Which of the crystals that contain aluminium has the formation energy we want

Among 13 crystals that contain aluminium, is there one whose formation energy comes to -0.284 eV/atom, within 0.060 eV/atom? The formation energy of each candidate is worked out in turn, using r2SCAN in the unnamed code.

For each candidate, the volume per atom has already been calculated. Those values are as follows.

| candidate | volume per atom (Å³) |
|---|---|
| TiAl2Mo (I4/mmm) | 15.4 |
| Ta2Al3Pt (R-3m) | 15.4 |
| Al2Cu3Pt3 (R-3m) | 13.5 |
| Al3Ga2InN6 (P31m) | 11.5 |
| HfTiAl4 (F-43m) | 16.5 |
| Al2GaInN4 (P3m1) | 11.9 |
| Al5GaAs6 (P31m) | 22.9 |
| TaAlNiRu (P4mm) | 13.9 |
| Mn3Al2Re (Amm2) | 12.1 |
| ScAlSi2O7 (C2) | 10.4 |
| Ti3Al2RuN2 (P3m1) | 13.1 |
| Sc8Al2GaInN12 (P-1) | 10.8 |
| Ta2Al5Ru (P4/mmm) | 15.5 |

Among crystals that contain aluminium, a larger volume per atom has usually gone hand in hand with a higher formation energy. That pattern steers the search. First up is Al2Cu3Pt3: its formation energy comes out at -0.531 eV/atom. Too low, so we turn to a larger volume per atom, choosing TaAlNiRu (13.9 Å³), which gives -0.479 eV/atom. To bring the value up, the next choice has a larger volume per atom: Ta2Al3Pt, at 15.4 Å³, giving -0.675 eV/atom. Here the rule of thumb fails: the value for Ta2Al3Pt moves away from the target, so the volume per atom cannot be all that matters. The search carries on. Since the value is below the target, a crystal with a larger volume per atom comes next. Ta2Al5Ru, whose volume per atom is 15.5 Å³, yields -0.259 eV/atom. That settles it: this is the crystal that meets the target of -0.284 eV/atom.